Tuning the density of PbS (rock salt) through the biaxial strain in the (001) plane

At which biaxial strain in the (001) plane does the density of PbS (rock salt) come to 7.451 g/cm³, within 0.020 g/cm³? Calculations with PBE in Quantum ESPRESSO answer this. No values are stored for settings other than -1.5, -0.75, 0, +0.75 and +1.5 %.

A first calculation at 0 % yields 7.346 g/cm³.

The value so far is too low. Since stretching a crystal usually lowers its density, the next run uses −1.5 %, which gives 7.542 g/cm³.

Drawing a straight line through the last two results puts the target near −0.80 %. The closest setting on offer, −0.75 %, gives 7.445 g/cm³.

This is within the tolerance, so the search ends here.